Selecting from crystals of space group R3 by minimum direct gap

Sought is the one among 14 crystals of space group R3 whose minimum direct gap equals 6.93 eV within 0.20 eV. Each candidate is calculated in turn with HSE06 using VASP. The crystal structures were relaxed with LDA before these calculations. The following table lists the known mean atomic mass of every candidate.

| candidate | mean atomic mass (u) |
|---|---|
| SrSc2TiO6 | 32.1 |
| Sc2TiZnO6 | 29.9 |
| YSc2AlO6 | 30.2 |
| MgZnGe2O6 | 33.1 |
| HfTiMn2O6 | 43.2 |
| MgZnSi2O6 | 24.2 |
| Mg2TiGeO6 | 26.5 |
| TiPbBi2O6 | 76.9 |
| SnPbBi2O6 | 84.0 |
| Sc2AlGaO6 | 28.3 |
| LuSc2AlO6 | 38.8 |
| MgHf2ZnO6 | 54.3 |
| Sc2AlBiO6 | 42.2 |
| ScAlGa2Se6 | 68.5 |

Among crystals of space group R3, a higher mean atomic mass has mostly gone with a smaller minimum direct gap in earlier results, and the search uses this as a guide.

The search begins with SrSc2TiO6, which gives 5.19 eV. For MgZnSi2O6, chosen for its lower mean atomic mass of 24.2 u after a result that was too low, the calculation gives 7.07 eV. That is close enough to 6.93 eV, so the search stops after two runs.